Finding the biaxial strain in the (001) plane that gives SiGeO4 (Cmmm) a target mean nearest-neighbour distance

The study seeks the biaxial strain in the (001) plane at which SiGeO4 (Cmmm) has a mean nearest-neighbour distance of 1.824 Å, within 0.002 Å. We run PBEsol in VASP to find it. Runs are available at -3, -1.5, 0, +1.5 and +3 % and at no other setting.

The search begins at 0 %, which gives 1.809 Å. With the value too low, the study turns to the side that the physics favours, because stretching a crystal usually moves its atoms apart. It runs +3 % and obtains 1.823 Å. This falls inside the tolerance, and no further run is needed.